The task is to find the strain along [001] under uniaxial stress at which RbNaHI (P4mm) has a maximum zone-centre phonon frequency without LO shift of 734.25 cm⁻¹, within 1.00 cm⁻¹. The calculations are carried out with PBE in VASP. The set of available settings is limited to -1, 0, +1 and +2 %.

We start at 0 %, which gives 748.93 cm⁻¹. This lies above the target, and one point alone does not tell us which way to move. At +2 % we obtain 734.88 cm⁻¹. As this falls within the tolerance, we stop the search, having made two runs in total.